### Tuning the strain normal to the plane of Zr2Nb3C2N3 (R3m) through the biaxial strain in the (11-20) plane

Our aim is to find the biaxial strain in the (11-20) plane at which Zr2Nb3C2N3 (R3m) has a strain normal to the plane of 1.4 %, within 0.1 %. To this end we carry out a series of r2SCAN calculations in VASP. We should keep in mind that runs are possible only at -2, -1, +1 and +2 %.

The search opens with a run at +2 %, which gives -1.2 %.
We know that a crystal that is stretched in a plane usually gets thinner across it. With the current value too low, this points us toward +1 %, and the run there gives -0.6 %.
By a linear estimate from the last two runs, the target should lie at about -2.3 %. The run at -2 %, the nearest setting available, gives 1.4 %.
That falls within the tolerance, so no further runs are needed, and the search is complete after three runs.